The aim is to identify, among 8 crystals of space group Cm that contain phosphorus, one with a formation energy of -0.049 eV/atom (within 0.007 eV/atom), calculating candidates one after another with PBE in VASP 6.6.1.

Already available for all candidates is the mean atomic mass, as listed here.

```
candidate	mean atomic mass (u)
TiAlIn4As5P	78
In8SbAsP6	81
Ga5As2PN2	56
Ta4Nb4P3C5	78
Ga7InAs7P	72
Al2GaIn2As4P	68
Ga3InBi2SbP	112
In2SbP	96
```

For crystals of space group Cm that contain phosphorus, earlier results indicate that the formation energy is mostly higher where the mean atomic mass is higher. This relation was used to choose candidates.

To begin, Ga7InAs7P is taken, giving a formation energy of -0.316 eV/atom.

Since the value falls short, a candidate with a higher mean atomic mass comes next. That is Ga3InBi2SbP (112 u), which gives -0.051 eV/atom.

This crystal is therefore the one sought, and the search ends here.